The question was which of 12 crystals that contain titanium had an electron mean free path at 300 K of 6.08 nm, within 0.40 nm. I calculated the electron mean free path at 300 K for one candidate at a time with r2SCAN in the unnamed plane-wave code.

I started from the Fermi velocity values that earlier calculations had produced for the candidates:

| candidate | structure | mean Fermi velocity (×10⁵ m/s) |
|---|---|---|
| TiAl3 | I4/mmm | 5.0 |
| TiAl | WC type | 3.1 |
| Ti2Cu | I4/mmm | 3.6 |
| Ti2AlMo | Heusler | 3.3 |
| TiTaW2 | Heusler | 5.5 |
| TiAlCu2 | P4mm | 3.9 |
| TiAlAg2 | P4mm | 4.3 |
| Li2TiAl | Heusler | 3.5 |
| TiAlCuIr | F-43m | 3.0 |
| Ti2CuW | P4/mmm | 3.4 |
| Ti2NiMo | Heusler | 3.5 |
| TiGa | P4/mmm | 4.7 |

For crystals that contain titanium, a higher Fermi velocity had mostly gone with a longer electron mean free path at 300 K in earlier results. I chose candidates with that in mind.

I started with Ti2CuW, which gave 3.12 nm. Since the value was too low, I went for TiAlCu2, with a higher Fermi velocity of 3.9 ×10⁵ m/s. It came out at 6.11 nm. With this crystal inside the tolerance, the search was complete after two runs.